## Setting the minimum direct gap of MoS2 (R3m) through the number of layers

We search for the number of layers that brings the minimum direct gap of MoS2 (R3m) to 1.899 eV ± 0.010 eV. All runs use r2SCAN in VASP 6.6.1. Before these calculations, all structures had been relaxed with PBE+D3(BJ). Runs are possible only at 1, 2, 3 and 4 layers.

The first run, at 4 layers, gives 1.647 eV.

The first run was at an end of the available range, and the result came out too low. This leaves settings on one side only. The next choice is 2 layers, which gives 1.812 eV.

That moved toward the target but fell short. At 1 layer, further on, the result is 1.898 eV.

This lies within the tolerance. The search stops here, after three runs.